Using PBEsol in VASP 6.6.1, the density of states near the Fermi level is calculated for one candidate after another, in order to find which of 16 crystals that contain ruthenium reaches 0.41 states/eV per atom within 0.04 states/eV per atom. The table below lists the mean nearest-neighbour distance of each candidate, as obtained in earlier calculations.

| candidate | mean nearest-neighbour distance (Å) |
|---|---|
| IrRuGePb (P4mm) | 2.6707 |
| CoAgPtRu (Pmmm) | 2.6758 |
| LaScRuBiO6 (R3) | 2.0967 |
| La2FeRuSi2 (P-4m2) | 2.5902 |
| GaRu3 (Fm-3m) | 2.6086 |
| Al4Ru3 (Cm) | 2.5049 |
| PtRu5 (P-3m1) | 2.6303 |
| AlCuRu2 (Pmm2) | 2.5868 |
| CoNi2Ru (R-3m) | 2.4754 |
| Y2NiRu3 (R-3m) | 2.7424 |
| TaRuGe2 (Heusler) | 2.6914 |
| Al3NiRu3 (Cm) | 2.4985 |
| Al3RhRu2 (Cmmm) | 2.5670 |
| Ni3Pd2RuSi3 (Amm2) | 2.3202 |
| IrRu5 (P-6m2) | 2.6263 |
| Sr2RuS2O2 (Imm2) | 2.2790 |

Earlier results for crystals that contain ruthenium show that those with a larger mean nearest-neighbour distance mostly have a higher density of states near the Fermi level. This guides the choice of candidates.

For Y2NiRu3, the first candidate, the calculation gives 0.71 states/eV per atom. The result lies above the target. The next choice is therefore La2FeRuSi2, whose mean nearest-neighbour distance of 2.5902 Å is smaller. Its result is 0.82 states/eV per atom. Against the rule of thumb, the result for La2FeRuSi2 lies further from the target. Evidently the mean nearest-neighbour distance does not account for everything, and the search goes on. To lower the result, the search moves to a smaller mean nearest-neighbour distance: Ni3Pd2RuSi3, with 2.3202 Å, gives 0.46 states/eV per atom. The last two results, joined by a straight line, point to a mean nearest-neighbour distance of about 2.2827 Å. The nearest candidate left is Sr2RuS2O2 (2.2790 Å), which gives 0.43 states/eV per atom. The result matches the target of 0.41 states/eV per atom within the tolerance, so this crystal is the one looked for, found after four runs.